# Volume per atom of SiC (R3m) as a function of biaxial strain in the (0001) plane

Sought: the biaxial strain in the (0001) plane that gives SiC (R3m) a volume per atom of 10.064 Å³, within 0.030 Å³. All runs were made with EDIP in LAMMPS. No settings other than -2, -1, 0, +1 and +2 % were considered in the calculations.

At 0 %, the first run yields 10.377 Å³.

The next run used -2 %, which gave 10.057 Å³. This setting was chosen on the side indicated by physics, since stretching a crystal usually gives it more volume and the preceding value was too high.

This value lies within the tolerance, so the search was concluded after two runs.